### Mean nearest-neighbour distance of BiSb (R3m) as a function of share of Sb replaced by As

This search determines the share of Sb replaced by As that gives BiSb (R3m) a mean nearest-neighbour distance of 2.846 Å within 0.008 Å. Each run is a PET-OMAD-S calculation in UPET. Results can be obtained for 0, 25, 50, 75 and 100 %, and for no setting in between or beyond.

Starting at 0 %, the result is 3.003 Å. The first run used the setting at one end of the range. Its value was too high. Only settings on one side are left, so 25 % is next. It gives 2.909 Å. Fitting a straight line to the last two results puts the target near 42 %. The run is made at 50 %, the nearest available setting, giving 2.866 Å. The last step went the right way but not far enough, so the next run is at 75 %. It gives 2.847 Å. The result lies close enough to the target of 2.846 Å, so no further run is needed.